We have 16 crystals that contain tellurium and want one with a minimum direct gap of 2.27 eV, within 0.10 eV. The minimum direct gap is calculated for one candidate at a time, with mBJ using VASP. The crystal structures were relaxed beforehand with PBE, a different method from the one used for these values. The mean atomic mass is already known for every candidate and is listed in the table below.

```
candidate           mean atomic mass (u)
Cd3HgTe2Se2 (P3m1)                118.87
Zn2Hg2TeSe3 (Fmm2)                112.06
PbTe (zinc blende)                167.40
Zn7Te2Se2S3 (Imm2)                 69.07
ZnCd2Te3 (I-4m2)                  112.17
MgZnTe2 (Cmmm)                     86.22
ZnCdTeSe (P3m1)                    96.09
Cu2HgSiTe4 (I-4)                  108.27
KLiTe (P4/nmm)                     57.88
Zn2TeSe (P-4m2)                    84.33
MgCd5Te3S3 (Pm)                    88.78
CdHg4Te4S (Imm2)                  145.72
Mg2Zn2TeSe3 (Fmm2)                 67.99
Ge2SnTe2Se (Imm2)                  99.69
ZnCdTe2 (R3m)                     108.25
CsInTeSe (Fmmm)                   113.58
```

Among crystals that contain tellurium, earlier results show a general pattern: where the mean atomic mass is higher, the minimum direct gap is mostly smaller. This helps guide the search.

1. We begin with Ge2SnTe2Se. Its minimum direct gap comes out as 0.23 eV.
2. Below the target: a lower mean atomic mass is needed, and KLiTe, at 57.88 u, gives 3.89 eV.
3. Joining the last two results with a straight line points to a mean atomic mass near 76.39 u. The closest remaining candidate is Zn7Te2Se2S3, at 69.07 u, which yields 2.23 eV.

This matches the target within the tolerance, so this crystal is the one we were looking for.